The aim is to find the pressure at which Li3Sb (Fm-3m) has a band gap of 0.725 eV, within 0.005 eV. The band gap is calculated with PBEsol in GPAW. The available settings are limited to 0, 3, 6 and 9 GPa.

The first run, at 3 GPa, gives 0.759 eV. This is too high, and one run does not show in which direction to go, so a second run is made at 0 GPa. It gives 0.722 eV. The target value 0.725 eV is reached within the tolerance, which ends the search.